### GeSiC2 (I-42d): the thickness of a hydrogen-capped film with (110) faces required for a specified electron affinity

We searched for the thickness of a hydrogen-capped film with (110) faces that brought the electron affinity of GeSiC2 (I-42d) to 2.757 eV, within 0.020 eV, using PBE calculations performed with GPAW. The grid of settings comprised 6.4, 7.9, 9.5 and 11.1 Å only.

The first run, at 7.9 Å, gave 2.570 eV.

Since the value was below the target and one run gave no indication of direction, a second calculation was performed at 9.5 Å, yielding 2.647 eV.

The change was in the right direction but insufficient. Continuing to 11.1 Å gave 2.755 eV.

This was within the tolerance, and the search ended.

All runs described above are listed in the table below in the order in which they were performed.

| thickness (Å) | electron affinity (eV) |
|---|---|
| 7.9 | 2.570 |
| 9.5 | 2.647 |
| 11.1 | 2.755 |